# Finding the strain along [001] under uniaxial stress for a target band gap in Cd3HgSeS3 (Pm)

We look for the strain along [001] under uniaxial stress that brings the band gap of Cd3HgSeS3 (Pm) to 0.47 eV (tolerance 0.01 eV), calculating with PBE in Quantum ESPRESSO. The geometries used here were relaxed with PBEsol in a separate step. The calculations can be run at -1.5, 0, +1.5 and +3 % and at no other settings.

A first run at 0 % yields 0.43 eV. That is too low, and one run does not show which way to go, so a second run is made at +1.5 %. It gives 0.40 eV. A straight line through the two latest runs hits the target near −2.0 %, so the next run is at −1.5 %. It gives 0.47 eV. This is within the tolerance, so the search ends.